## Setting the minimum direct gap of HfSnO4 (P-4m2) by means of pressure

The minimum direct gap of HfSnO4 (P-4m2) depends on the pressure. The aim is a value of 2.46 eV, within 0.02 eV. The runs use MS2 in GPAW. Calculations are available only at 0, 3, 6, 9 and 12 GPa.

The first run is at 3 GPa. It gives 2.51 eV. This is above the target. A second point is needed to see the trend. At 6 GPa the value is 2.59 eV. A straight line through the last two runs reaches the target at about 1.1 GPa. The nearest available setting is 0 GPa. It gives 2.43 eV. Settings 0 GPa and 3 GPa are neighbours. One result lies above 2.46 eV, the other below it. Both are outside the tolerance. The closer result belongs to 0 GPa and is 2.43 eV. A linear estimate places the target at about 1.1 GPa.

The runs described above are listed below in the order in which they were made.

```
pressure (GPa),minimum direct gap (eV)
3,2.51
6,2.59
0,2.43
```